For ZnCu (P4/mmm) I look for the share of Cu replaced by Ni that brings the volume per atom to 12.01 Å³, give or take 0.05 Å³, using PET-OMat-S in UPET 0.3.1. I can only run the calculations at 0, 25, 50, 75 and 100 %.

At 50 % the first run gives 12.45 Å³. Too high, and the direction is unknown after one run. Second run at 100 %: 12.01 Å³. The result matches the target of 12.01 Å³ closely enough, so I end the search.